We ask at which pressure the lattice parameter c of NiPtSi (P6_3/mmc) reaches 5.3563 Å, within 0.0040 Å, and answer this with calculations using PBEsol in Quantum ESPRESSO 7.5. Runs are available at 0, 2.5, 5, 7.5 and 10 GPa and at no other settings.

We begin at 0 GPa and obtain 5.4234 Å. The search now has a value that is too high. Because pressure usually shortens the lattice parameters, it turns to 5 GPa, and this run produces 5.3765 Å. The two most recent runs define a straight line that meets the target at about 7.2 GPa. The run at 7.5 GPa, the nearest available setting, gives 5.3553 Å. With this result inside the tolerance, the search concludes.